Here is the search for a bulk modulus of 91 GPa, within 8 GPa, among 12 crystals of space group C2/m. Each candidate was calculated in turn with PET-MAD-S 1.6 in UPET 0.3.1.

Here is the mean nearest-neighbour distance for each candidate, taken from earlier calculations:

| candidate | mean nearest-neighbour distance (Å) |
|---|---|
| Hf3CN2 | 2.262 |
| ZrTaN2 | 2.222 |
| Nb3CN2 | 2.190 |
| W5Se8 | 2.513 |
| Sc5InN6 | 2.227 |
| Sc2AlGa3In2N8 | 2.137 |
| SrHfRu4Si4 | 2.476 |
| Sc4Te3Se | 2.824 |
| La2SeNF | 2.537 |
| Cs4RbF5 | 2.919 |
| TaNb5N6 | 2.169 |
| V2Cd2O7 | 1.803 |

Among crystals of space group C2/m, a larger mean nearest-neighbour distance has mostly gone with a lower bulk modulus in earlier results. That steered which candidate I picked next.

The first candidate was Nb3CN2, and its bulk modulus came out as 258 GPa. Too high, so I picked Sc4Te3Se, whose mean nearest-neighbour distance of 2.824 Å is larger. Its result was 69 GPa. That is too low, so the next candidate needed a smaller mean nearest-neighbour distance: La2SeNF, with 2.537 Å. It gave 62 GPa. Contrary to the rule of thumb, La2SeNF ended up further from the target, so other things besides the mean nearest-neighbour distance matter too. Since the result was too low, I moved to a crystal with a smaller mean nearest-neighbour distance, SrHfRu4Si4 (2.476 Å), and got 151 GPa. To bring the value down, I chose W5Se8, with a larger mean nearest-neighbour distance of 2.513 Å, and it gave 93 GPa. Since this is within the tolerance, this crystal is the answer, found after five runs.